You vary the share of N replaced by C for TaWN2 (Pmm2) until its lattice parameter b comes to 2.9250 Å within 0.0040 Å. The calculations run in UPET with PET-MAD-S 1.6. For this task, you pick your runs from 0, 25, 50, 75 and 100 % and from nothing else.

Run one uses 75 % and returns 2.9621 Å. Too high, and with only one point you cannot tell the direction. The next run, at 25 %, gives 2.9237 Å. With this result the search is complete.